The aim was to find the biaxial strain in the plane normal to [001] at which the volume per atom of MoS2 (3R-MoS2 type) reached 16.72 Å³, within 0.05 Å³. This was answered with PBE+D3(BJ) calculations in the unnamed code. Only the settings -4.13, -3.33, -1.86 and 0 % were available for the runs.

The search began at 0 %, which gave 17.21 Å³.

Because stretching a crystal usually gives it more volume and the value so far was too high, the setting -3.33 % was tried next. It gave 16.38 Å³.

From the last two runs, a linear estimate pointed to about -1.97 %. At -1.86 %, the nearest setting available, the result was 16.75 Å³.

That met the target of 16.72 Å³ within the tolerance, so the search stopped.